Searching crystals that contain ruthenium for a crystal with the wanted density of states near the Fermi level

I search 15 crystals that contain ruthenium for a density of states near the Fermi level of 0.34 states/eV per atom, within 0.03 states/eV per atom. Each candidate gets its own rev-vdW-DF2 calculation in VASP. For the structures, I rely on relaxations done with PBEsol before the present calculations. The table below lists the mean atomic mass of each candidate, which is already known.

```
candidate           mean atomic mass (u)
BaSrRu2O6 (Imm2)                      52
Cr3RuAs4 (P2/m)                       70
SrCaRu2O6 (Amm2)                      43
RuWO4 (Cmmm)                          58
La2AlRuO6 (P4/mmm)                    50
NbCoAgRu (Pmmm)                       90
Al3CoRu2 (Cmmm)                       57
Al5Ni2CuRu2 (P2/m)                    52
Sr2ZrRuO6 (I4/m)                      46
TaNbRu2 (P2/m)                       119
CuRuBC (Amm2)                         47
AlCoCuRu (P4mm)                       63
NiRuGe (P6_3/mmc)                     77
AlNiCuRu (P4mm)                       63
Co8PdRu (P2/m)                        68
```

I let earlier results for crystals that contain ruthenium guide the choice. In those, the density of states near the Fermi level is mostly higher where the mean atomic mass is higher.

I start with RuWO4, which gives 0.46 states/eV per atom. That is too high, so I take a crystal with a lower mean atomic mass next: La2AlRuO6, whose mean atomic mass is 50 u. It gives 0.34 states/eV per atom. This lies within the tolerance, so the search ends with this crystal after two runs.